## ZrHfMo2C4 (C2/m): the biaxial strain in the (001) plane required for a prescribed mean nearest-neighbour distance

Calculations at the MACE-MPA-0 level in MACE were used to locate the biaxial strain in the (001) plane at which ZrHfMo2C4 (C2/m) attains a mean nearest-neighbour distance of 2.1778 Å, to within 0.0007 Å. Runs can be carried out only at -2.4, -1.6, -0.8 and 0 %, with no intermediate settings.

The search starts at -1.6 % with a result of 2.1825 Å. So far the value is too high. It is known that stretching a crystal usually moves its atoms apart, and the search therefore continues with -2.4 %, for which we obtain 2.1776 Å.

This value is within the tolerance, so the search ends after two runs. Interpolated between the runs, the setting giving precisely 2.1778 Å lies at about -2.367 %.